Screening crystals that contain magnesium for a target minimum direct gap

The task is to identify, among 12 crystals that contain magnesium, a crystal whose minimum direct gap equals 3.771 eV within 0.100 eV. Calculations are performed with TASK in GPAW for one candidate at a time. The geometries entering the calculations had been obtained earlier by relaxation with r2SCAN.

The following table lists the mean atomic mass of each candidate, which is already known.

| candidate | structure | mean atomic mass (u) |
|---|---|---|
| Ca2MgWO6 | Fm-3m | 38.43 |
| Rb2Mg2SbP | P4mm | 62.05 |
| Ca2Mg4Bi3As | P3m1 | 87.92 |
| MgSb2O6 | P4_2/mnm | 40.42 |
| Mg2GeSnO6 | R3 | 33.59 |
| MgH2 | Pnma | 8.77 |
| CsMgSb | P4/nmm | 92.99 |
| MgAg2SnS4 | I-42m | 60.87 |
| Na2Mg2SbP | P4mm | 41.22 |
| MgCdO2 | Pmmn | 42.18 |
| MgZn5Te5S | P3m1 | 85.11 |
| Mg2SeS | P-4m2 | 39.91 |

Since earlier results for crystals that contain magnesium show a smaller minimum direct gap mostly accompanying a higher mean atomic mass, this relation serves as a guide in the search.

The search starts with Ca2Mg4Bi3As, whose minimum direct gap is calculated to be 2.172 eV.

Since the result lies below the target, we turn to a crystal with a lower mean atomic mass, namely MgAg2SnS4 at 60.87 u. It gives 1.668 eV.

The calculation for MgAg2SnS4 does not follow the rule of thumb and leaves the value further from the target. The mean atomic mass is therefore not the sole factor, and the search continues. To raise the value toward the target, a crystal with a lower mean atomic mass is chosen next: MgH2, at 8.77 u, which gives 5.490 eV.

From the last two results on a straight line, the target lies at about 32.20 u in mean atomic mass. The run on Mg2GeSnO6 (33.59 u) gives 4.331 eV.

The straight line through the last two results hits the target near 45.58 u in mean atomic mass. Of the crystals left, MgCdO2 is nearest, with 42.18 u. It comes out at 3.085 eV.

By a straight line through the last two results, the target lies near a mean atomic mass of 37.45 u. Ca2MgWO6 comes closest among the rest (38.43 u) and gives 3.751 eV.

This crystal thus meets the target within the tolerance, which concludes the search after six runs.